# Finding the share of C replaced by Ge that gives SiC (wurtzite) the wanted lattice parameter c

Problem: at which share of C replaced by Ge does the lattice parameter c of SiC (wurtzite) reach 5.93 Å, to within 0.07 Å? We answer this with PET-MAD-S 1.6 calculations in UPET 0.3.1. Keep in mind that calculations are available only at 0, 50, 75 and 100 %, so the answer has to be one of these settings.

The first run, at 75 %, gives 6.20 Å. This is too high, and one run does not tell us which way to go. A second run at 100 % gives 6.48 Å. The linear estimate through the last two runs is about 51 %. At 50 %, the nearest setting available, the result is 5.95 Å. This is within the tolerance, so the search stops here.